**Films that contain oxygen: selection by electron affinity**

Calculations with PBE in Quantum ESPRESSO are made for one candidate after another, to find which of 11 films that contain oxygen has an electron affinity of 6.647 eV within 0.200 eV.

The band gap of every candidate is known from previous calculations and is tabulated as follows.

```json
[
  {"candidate": "Y2ZrCdO6(001)", "crystal structure": "P2_1/c", "film": "11.5 Å", "band gap (eV)": 2.076},
  {"candidate": "Li2O(111)", "crystal structure": "antifluorite", "film": "8.0 Å", "band gap (eV)": 2.927},
  {"candidate": "HgWTeO6(100)", "crystal structure": "P-42_1m", "film": "5.3 Å", "band gap (eV)": 2.984},
  {"candidate": "TaVO5(010)", "crystal structure": "P2_1/m", "film": "5.6 Å", "band gap (eV)": 2.025},
  {"candidate": "NiWO4(001)", "crystal structure": "P2/c", "film": "9.9 Å", "band gap (eV)": 0.573},
  {"candidate": "WO3(100)", "crystal structure": "P4/ncc", "film": "8.0 Å", "band gap (eV)": 1.889},
  {"candidate": "YClO(100)", "crystal structure": "P4/nmm", "film": "9.8 Å", "band gap (eV)": 4.206},
  {"candidate": "TiSiO4(110)", "crystal structure": "I4_1md", "film": "4.4 Å", "band gap (eV)": 3.357},
  {"candidate": "MgZn3O4(10-10)", "crystal structure": "–", "film": "11 Å, Mg at the surface", "band gap (eV)": 1.257},
  {"candidate": "Zn4S3O(10-10)", "crystal structure": "–", "film": "13 Å, O at the surface", "band gap (eV)": 1.610},
  {"candidate": "LiBO2(110)", "crystal structure": "I-42d", "film": "6.0 Å", "band gap (eV)": 5.354}
]
```

Previous calculations on films that contain oxygen show a tendency for the electron affinity to be smaller when the band gap is larger, and this informs the selection.

1. Starting with HgWTeO6(100), the result is 4.342 eV.
2. The value lies below the target. The next candidate has a smaller band gap: MgZn3O4(10-10), at 1.257 eV, which gives 3.853 eV.
3. Against the rule of thumb, MgZn3O4(10-10) lies further from the target. Other factors besides the band gap evidently play a part, and the search goes on. As the value is below the target, NiWO4(001) is tried next, having a smaller band gap (0.573 eV). It yields 6.713 eV.

This lies within the tolerance of the target, and the crystal is the one looked for. The search ends after three runs.